For 15 crystals that contain indium, the transverse speed of sound is calculated with PBEsol in VASP 6.6.1, candidate by candidate, until one reaches 5.1 km/s within 0.1 km/s.

Values of the volume per atom, known from earlier calculations, are available for every candidate:

```
candidate      structure  volume per atom (Å³)
ScInPd2          Heusler                 17.06
GaIn2As2P             Cm                 25.31
In3BP4             P-43m                 21.17
Al2GaInSb4           R3m                 30.41
InNi2Sb          Heusler                 15.65
In3AgSb2Te2        P-4m2                 33.87
AlInB3N5              Cm                  8.20
InN          zinc blende                 15.52
GaIn2AsP2          I-4m2                 24.39
Sc2AlInN4           Pmmm                 10.89
In2AsP              R-3m                 21.47
AlIn2SbAs2            Cm                 28.26
YInN2              P-4m2                 16.65
YAl2Ga2InN6           C2                 12.62
Al2GaIn2As5          R3m                 24.93
```

Among crystals that contain indium, a larger volume per atom mostly goes with a lower transverse speed of sound, according to earlier results. This guides the choice of candidates.

The first run, for In3BP4, yields a transverse speed of sound of 2.9 km/s. Too low. The next candidate, AlInB3N5, has a smaller volume per atom of 8.20 Å³ and gives 5.6 km/s. Drawing a straight line through the last two results places the target near a volume per atom of 10.60 Å³. Next is Sc2AlInN4 (10.89 Å³), which gives 5.1 km/s. That is within the tolerance, which ends the search with this crystal.